The strain along [110] under uniaxial stress at which the uniaxial stress of BeTe (zinc blende) equals 2.2 GPa within 0.2 GPa is sought. Calculations are carried out with GAM in VASP 6.6.1. No setting other than -2.4, -1.2, +1.2 and +2.4 % can be used in a run.

At +1.2 %, a value of 1.1 GPa is obtained in the first run.

Because more stretching needs more tensile stress and the current value is too low, +2.4 % is chosen for the next run. It yields 2.1 GPa. This is within the tolerance around the target of 2.2 GPa, and the search is ended after two runs.